This section determines, by calculation with r2SCAN in VASP, the biaxial strain in the (001) plane that gives Tl2SnCl6 (Fm-3m) a volume per atom of 27.5 Å³ to within 0.1 Å³. At settings other than -3.6, -2.4, -1.2 and 0 %, no runs could be done.

Starting at 0 %, one obtains 27.8 Å³. The current result is too high, and stretching a crystal usually gives it more volume. This fixes the side on which the next setting is chosen. At -2.4 % the calculation gives 27.1 Å³. Drawing a straight line through the two most recent results gives an estimate of about -1.0 %. At the nearest available setting, -1.2 %, the value is 27.5 Å³. Since this value satisfies the tolerance, the search terminates after three runs.